**Searching films with (010) faces for a chosen density of states near the Fermi level**

Here are 11 films with (010) faces. We want one whose density of states near the Fermi level comes to 0.796 states/eV per atom, within 0.040 states/eV per atom. Candidates are calculated one after another with PBEsol in Quantum ESPRESSO 7.5. Each candidate's mean nearest-neighbour distance is already known from past calculations. The table gathers them in one place.

| candidate | crystal structure | film | mean nearest-neighbour distance (Å) |
|---|---|---|---|
| Hf4CN(010) | Cmmm | 7.5 Å | 2.21 |
| NbWO4(010) | Cmmm | 10.5 Å | 1.96 |
| Ta2W(010) | Fmmm | 4.6 Å | 2.68 |
| FeCo(010) | Cmmm | 8.0 Å | 2.38 |
| Ti3MoCN(010) | Imm2 | 8.4 Å | 2.02 |
| La2AuPt(010) | Amm2 | 3.9 Å | 2.85 |
| TiTa(010) | Cmmm | 9.2 Å | 2.70 |
| ZrTiC2(010) | Pmmn | 9.0 Å | 2.18 |
| ZrHfCN(010) | P2_1/m | 9.7 Å | 2.19 |
| Fe3Ni(010) | Cmmm | 5.8 Å | 2.41 |
| Co2W2BP(010) | Pmn2_1 | 5.8 Å | 2.20 |

Past calculations on films with (010) faces point to a trend. A larger mean nearest-neighbour distance mostly comes with a higher density of states near the Fermi level. This guides the choice of candidates.

The first candidate is FeCo(010). Its density of states near the Fermi level comes out at 0.886 states/eV per atom. That is too high, so the next candidate should have a smaller mean nearest-neighbour distance. The choice is Hf4CN(010), whose mean nearest-neighbour distance is 2.21 Å. It gives 0.817 states/eV per atom. The result falls within the tolerance. This is the crystal the search set out to find.